**Value of the biaxial strain in the (001) plane for a chosen band gap in Ag2S (Cmcm)**

Calculations with r2SCAN in VASP 6.6.1 are used to find the biaxial strain in the (001) plane that brings the band gap of Ag2S (Cmcm) to 1.641 eV, within 0.007 eV. Calculations are available only at the following settings: -1.5, -1, -0.5 and 0 %.

The run at 0 % comes first and gives 1.549 eV.

Because the first setting lay at the limit of the range and the value came out too low, only one side is left to search. The run at −0.5 % gives 1.592 eV.

The last two runs, joined by a straight line, meet the target at about −1.07 %. The run at −1 %, the nearest available, gives 1.639 eV.

This is within the tolerance, which ends the search after three runs.